**Search over thickness of a film with (001) faces for a chosen band gap of BaCl2 (Pnma)**

The task is to find the thickness of a film with (001) faces at which the band gap of BaCl2 (Pnma) reaches 5.017 eV, within 0.040 eV. Each run is a PBEsol calculation in VASP 6.6.1. Runs are available only at the following settings: 4.7, 9.4, 14 and 18.7 Å.

At 4.7 Å, the first run yields 5.724 eV. With the first run at an end of the range and its value too high, only one direction is left to explore. The workflow continues with 9.4 Å: 5.286 eV.

The last step was in the right direction but short of the target. The run at 14 Å yields 5.115 eV. The result moved toward the target but fell short, so the next run is at 18.7 Å, further on. It gives 5.018 eV. This value is close enough to the target, and the search stops here.